## Adjusting biaxial strain in the (001) plane to reach a target mean nearest-neighbour distance for Al4SbAs2P (I-4)

This section describes a search for the biaxial strain in the (001) plane at which the calculated mean nearest-neighbour distance of Al4SbAs2P (I-4) equals 2.4513 Å within 0.0010 Å. All runs used PET-OMAD-S as implemented in UPET 0.3.1. Runs are available at 0, +0.8, +1.6 and +2.4 % and at no other settings.

At 0 %, the calculated value is 2.4445 Å. The value obtained so far is too low. Since stretching a crystal usually moves its atoms apart, the next run was made at +0.8 %, which gives 2.4512 Å. With the target of 2.4513 Å now matched within the tolerance, the search ends after two runs.